A target minimum direct gap among crystals of space group C2/m that contain oxygen

Question: which of 11 crystals of space group C2/m that contain oxygen has a minimum direct gap of 3.8 eV, within 0.1 eV? We calculate the minimum direct gap with PBE+D3(BJ) in GPAW, one candidate at a time. The crystal structures were relaxed beforehand with PBEsol, a different method from the one used here. The mean atomic mass is known for all candidates. Here it is:

```
candidate  mean atomic mass (u)
BaCa3O4                      40
AgSbO2                       65
Al2O3                        20
AgBiO2                       87
MgSiO3                       20
Lu2Si2O7                     47
ZnSnO3                       46
Ga2O3                        37
Ca3PbO4                      49
SrCa3O4                      34
Mg5Cd2O7                     33
```

Earlier results for crystals of space group C2/m that contain oxygen show that those with a higher mean atomic mass mostly have a smaller minimum direct gap. That guides the choice here. The first run, for AgSbO2, gives 1.8 eV. Since that is too low, we pick a crystal with a lower mean atomic mass, namely SrCa3O4 at 34 u. It gives 3.8 eV. That matches the target of 3.8 eV, so this crystal is the one, found after two runs.